Which of 17 crystals of space group Imm2 that contain phosphorus has a minimum optical phonon frequency of 156 cm⁻¹, within 3 cm⁻¹? Candidates are calculated one at a time with PET-OMat-S in UPET. From earlier calculations, the bulk modulus of each candidate is known. The values are given in the following table.

```
candidate	bulk modulus (GPa)
Al3In2P5	73
AlIn2As2P	57
TaNbMo2P4	197
Al2GaP2N	100
In3As2P	51
Ga7As2P3N2	84
GaIn2Sb2P	45
AlGa2P3	77
Al2In3Sb3P2	49
GaInBP3	88
Ga5P4N	83
Al5AsP3N	90
AlGa2P2N	97
In5AsP3N	63
Ga5AsP3N	82
Ga3As2P	64
In7AsP6	56
```

Earlier results for crystals of space group Imm2 that contain phosphorus show that those with a higher bulk modulus mostly have a higher minimum optical phonon frequency. This was used to guide the choice. The first candidate is AlGa2P2N, with a minimum optical phonon frequency of 94 cm⁻¹. The value is below the target, and TaNbMo2P4, with a higher bulk modulus of 197 GPa, is tried next. It gives 156 cm⁻¹. Since the result agrees with 156 cm⁻¹, this crystal is the one that was looked for.